Finding a crystal with a given band gap among crystals of space group Cm

Here it is shown how one of 9 crystals of space group Cm can be found with a band gap within 0.10 eV of 1.76 eV. Each calculation is made with r2SCANh in VASP 6.6.1 and covers a single candidate. The structures were not relaxed in these calculations. They had already been relaxed with PBEsol. Each candidate has a known mean atomic mass, and these values are listed in the following table.

```
candidate     mean atomic mass (u)
HgCdSe2                      117.7
ScAl2GaO6                     26.5
Si2GeSn                       61.9
Mn2MoGeO7                     35.5
K4AgAuP2                      65.4
Sc2Al2GaInN6                  34.4
HgCdTe2                      142.1
TiMn2MoO7                     33.2
Li2HgSiTeSe3                  75.9
```

In earlier results for crystals of space group Cm, crystals with a higher mean atomic mass mostly showed a smaller band gap. Candidates are therefore picked with this trend in mind.

A value of 3.45 eV is obtained for Sc2Al2GaInN6, the first candidate.

The value is too high. The next candidate is therefore Li2HgSiTeSe3, whose mean atomic mass of 75.9 u is higher, and 1.85 eV is found for it.

This crystal is therefore the one that was looked for, and the search is complete.